Runs with PBE in VASP 6.6.1 determine at which biaxial strain in its plane the minimum direct gap of SnSe (single layer) comes to 0.87 eV, within 0.01 eV. The settings open to calculation are -0.75, 0, +0.75 and +1.5 %, and no others.

A first run at 0 % yields 0.79 eV. The result lies below the target, and a single run gives no direction. The run at +1.5 % gives 0.87 eV. The result is within the tolerance, and the search stops.